The question addressed was which of 11 crystals of three elements attains a formation energy of -0.63 eV/atom, within 0.04 eV/atom. The formation energy was calculated successively for single candidates, using SevenNet-l3i5 with SevenNet.

For each candidate, the mean nearest-neighbour distance was determined in earlier calculations. These values are listed in the following table.

```
candidate	structure	mean nearest-neighbour distance (Å)
LaYAl6	P-6m2	2.869
AlInAs2	P-3m1	2.723
ZnGeO2	P-4m2	2.091
NbCuO3	R3c	1.968
GeTeO4	Cmmm	1.977
ZnGa2Te4	I-4	2.677
Al2CuIr	Cmme	2.574
ZnCdO2	I4_1/amd	2.128
Ag2PdSn	Heusler	2.877
Ta4CN3	Pm-3m	2.215
Co3Cu3Sn2	Amm2	2.572
```

The selection is guided by earlier results for crystals of three elements, in which a larger mean nearest-neighbour distance mostly went with a higher formation energy.

A first calculation for ZnCdO2 gave -1.12 eV/atom. A result below the target was obtained, so Co3Cu3Sn2 was selected, having a larger mean nearest-neighbour distance of 2.572 Å. The calculation gave 0.04 eV/atom. A linear estimate from the last two results placed the target at a mean nearest-neighbour distance of about 2.316 Å. The nearest candidate left was Ta4CN3 (2.215 Å), which gave -0.84 eV/atom. The search was stopped after three runs. As follows from the results collected and the rule applied, the wanted crystal should have a mean nearest-neighbour distance between 2.215 Å and 2.572 Å. No candidate in this interval remains to be tried. Of the values obtained, -0.84 eV/atom for Ta4CN3 came closest to -0.63 eV/atom.